Here's the question. At what pressure does the density of K2PbClF6 (Fm-3m) reach 3.604 g/cm³, within 0.010 g/cm³? We answer it with PBEsol calculations in Quantum ESPRESSO. The choices are 0, 0.5, 1 and 2 GPa. Those are the only settings we can run.

We start at 0 GPa. That gives 3.448 g/cm³.
So far the value is too low. We know that pressure raises the density. So the next setting is 0.5 GPa. It gives 3.530 g/cm³.
Draw a straight line through the last two runs. It hits the target at about 0.95 GPa. The nearest setting we can use is 1 GPa. There we get 3.605 g/cm³.
Target met. At 1 GPa the result is 3.605 g/cm³, after three runs in total.